The task is to find the strain along [010] under uniaxial stress at which Ge3SnO8 (Immm) has a minimum direct gap of 0.92 eV, to within 0.01 eV. The calculations use PBE+D3 in SIESTA. Keep in mind that the structures were not relaxed with the same method: the relaxation was done with PBEsol. Only -2.4, -1.2, 0, +1.2 and +2.4 % can be chosen as settings for a run.

We start at 0 % and obtain 0.98 eV. The value is above the target, but one run does not show the direction. So we try +2.4 %, which gives 0.86 eV. From the last two runs, a straight line suggests +1.2 %. We take the nearest available setting, +1.2 %, and obtain 0.92 eV. This is close enough to 0.92 eV, so the search is complete after three runs.